### Screening films with (010) faces that contain germanium by work function

Among 11 films with (010) faces that contain germanium, I want one whose work function is 4.40 eV, within 0.04 eV. I run PBE in GPAW, one candidate after another. The mean nearest-neighbour distance of every candidate is already known from earlier calculations. I list them here.

```json
[
  {"candidate": "NbWSi2Ge2(010)", "crystal structure": "Amm2", "film": "9.4 Å", "mean nearest-neighbour distance (Å)": 2.6141},
  {"candidate": "W3Si4Ge2(010)", "crystal structure": "C2/m", "film": "9.2 Å", "mean nearest-neighbour distance (Å)": 2.5534},
  {"candidate": "HfPtGe2(010)", "crystal structure": "Pmn2_1", "film": "11.7 Å", "mean nearest-neighbour distance (Å)": 2.6313},
  {"candidate": "Pt4SiGe(010)", "crystal structure": "C2/m", "film": "6.0 Å", "mean nearest-neighbour distance (Å)": 2.4385},
  {"candidate": "Pt2SiGe(010)", "crystal structure": "P2_1/m", "film": "7.3 Å", "mean nearest-neighbour distance (Å)": 2.4212},
  {"candidate": "Si3Ge3SnC(010)", "crystal structure": "Cm", "film": "9.5 Å", "mean nearest-neighbour distance (Å)": 2.1952},
  {"candidate": "Cu2GeSe3(010)", "crystal structure": "Imm2", "film": "11.9 Å", "mean nearest-neighbour distance (Å)": 2.3801},
  {"candidate": "TiGe2(010)", "crystal structure": "Fddd", "film": "6.5 Å", "mean nearest-neighbour distance (Å)": 2.6221},
  {"candidate": "Ca2GeSn(010)", "crystal structure": "Amm2", "film": "7.1 Å", "mean nearest-neighbour distance (Å)": 2.9064},
  {"candidate": "TiTaSiGe(010)", "crystal structure": "Cm", "film": "3.6 Å", "mean nearest-neighbour distance (Å)": 2.5762},
  {"candidate": "WSiGe(010)", "crystal structure": "Cmmm", "film": "8.1 Å", "mean nearest-neighbour distance (Å)": 2.5689}
]
```

Earlier results for films with (010) faces that contain germanium show that those with a larger mean nearest-neighbour distance mostly have a smaller work function. I use this to choose candidates. First candidate: Pt4SiGe(010). Result: 4.93 eV. Too high. Moving to a larger mean nearest-neighbour distance, the next choice is HfPtGe2(010) (2.6313 Å), which yields 3.84 eV. A straight line through the last two results puts the target at a mean nearest-neighbour distance of about 2.5322 Å. Of those left, W3Si4Ge2(010) comes nearest, at 2.5534 Å. It gives 4.41 eV. This crystal fits, which ends the search.